### Tuning the transverse strain of FeCo2Sn3 (Cmmm) by strain along [100] under uniaxial stress

The question is which strain along [100] under uniaxial stress gives FeCo2Sn3 (Cmmm) a transverse strain of -0.142 %, allowing 0.030 %. It is settled by PBEsol calculations in VASP 6.6.1. Calculations are available only at the following settings: -1, -0.5, +0.5 and +1 %.

The search begins at -1 %, with a result of 0.264 %. It is known that a crystal that is stretched in one direction usually shrinks across it. With the current value too high, the next run uses -0.5 % and yields 0.130 %. Drawing a straight line through the two latest results puts the target near +0.51 %. At +0.5 %, the nearest setting, the result is -0.129 %. That result meets the target of -0.142 % within the tolerance, so no further runs are needed.